Out of 12 crystals that contain nitrogen, we look for one with a density of 7.07 g/cm³, within 0.30 g/cm³, and compute the density one candidate at a time with PBEsol in Quantum ESPRESSO. For each candidate, the mean atomic mass is already known. Here it is:

```
candidate  structure  mean atomic mass (u)
HfMoCN          P3m1                    75
Al4GaP4N        Imm2                    32
AlIn7AsN7         Pm                    63
In7As3P3N       Imm2                    81
HfTiNO           R3m                    64
Al4InN5         R-3m                    29
NbWCN           Pmm2                    76
Ti6CN5          P2/m                    31
Nb3InN4        Pm-3m                    56
Sc6AsN5         P31m                    35
Al5BN6            R3                    19
Ti2Mo2CN3       Imm2                    43
```

Earlier results for crystals that contain nitrogen show that those with a higher mean atomic mass mostly have a higher density. We use that to pick which candidate to try.

Our first calculation, for Al5BN6, gives a density of 3.30 g/cm³. The result is below the target, so we go for a higher mean atomic mass. With Ti2Mo2CN3, at 43 u, we get 7.25 g/cm³. So this is the crystal we are looking for, and we stop after two runs.